### Adjusting pressure to reach a specified volume per atom in HfTiS2O2 (Cmmm)

For HfTiS2O2 (Cmmm), the pressure is varied until the volume per atom comes to 15.279 Å³, within 0.080 Å³. The calculations use PBE+U in VASP. The available settings are 0, 4, 8, 12 and 16 GPa, and runs at any other setting are not possible.

At 12 GPa, the result is 14.730 Å³.

The search moves to 8 GPa, because the value is too low and pressure lowers the volume per atom. At 8 GPa the result is 15.075 Å³.

The last two results, joined by a straight line, reach the target at about 5.6 GPa. At 4 GPa, the nearest available setting, the result is 15.460 Å³.

Result: no setting within tolerance. Best available is 4 GPa at 15.460 Å³. The target of 15.279 Å³ falls between 4 GPa and 8 GPa, and a linear fit between them gives about 5.9 GPa.